**A crystal with a specified formation energy from among crystals that contain rhenium**

To find a crystal among 11 crystals that contain rhenium with a formation energy of -0.78 eV/atom (within 0.03 eV/atom), candidates were calculated one after another at the r2SCAN+D3(BJ) level using GPAW. The following table collects the mean nearest-neighbour distances of the candidates, which are known from earlier calculations.

```
candidate,structure,mean nearest-neighbour distance (Å)
ReMoS4,Pm,2.38
ReMoS4,P2_1/m,2.38
ReMoSe2S2,P-6m2,2.45
ReMoTe4,Cm,2.68
ReWSe2S2,P3m1,2.43
ReMoSe4,Cm,2.50
ReTeS,P-6m2,2.54
ReMoTe2Se2,P3m1,2.58
NbRe3Se3S5,P3m1,2.44
ReMo3Te4S4,Pm,2.52
ReWMoS6,Cm,2.38
```

In earlier results for crystals that contain rhenium, crystals with a larger mean nearest-neighbour distance mostly had a higher formation energy as well, which guides the selection here. A first calculation for ReMoTe4 gives -0.10 eV/atom. With the result above the target, we turned to ReWSe2S2, whose mean nearest-neighbour distance of 2.43 Å is smaller, and found -0.54 eV/atom. As the result is too high, ReMoS4 (Pm) was taken next because of its smaller mean nearest-neighbour distance, 2.38 Å, and it gives -0.77 eV/atom. This crystal is therefore the one that was looked for, and the search ends after three runs.